For LiCuCl2 (R-3m), at which pressure does the minimum direct gap come to 2.27 eV within 0.04 eV? This is settled by PBE calculations in the unnamed code. Runs can only be done at 0, 3, 6, 9 and 12 GPa. Nothing in between is available.

We begin at 0 GPa, which gives 1.97 eV.

As the opening run used the end-most setting and the result was too low, the search can only go one way from here. 6 GPa gave 2.56 eV.

By a linear estimate the target sits at about 3.1 GPa, so the next run is at the nearest available setting, 3 GPa. Result: 2.28 eV.

That is near enough to 2.27 eV. Search finished after three runs.